We search for the strain along [001] under uniaxial stress that brings the transverse strain of Zr2CoCu (Pm) to −0.747 %. The tolerance is 0.070 %. All runs use PBEsol in VASP. The runs are limited to -1.5, -0.75, +0.75 and +1.5 %.

We start at −1.5 %. The result is 0.661 %. The current value is too high. The next setting follows from physics, because a crystal that is stretched in one direction usually shrinks across it. We choose +0.75 %. It yields −0.427 %.

A straight line through the two latest points suggests +1.41 %. Running at +1.5 %, as close as the settings allow, gives −0.772 %. The result lies within the tolerance. No further runs are needed.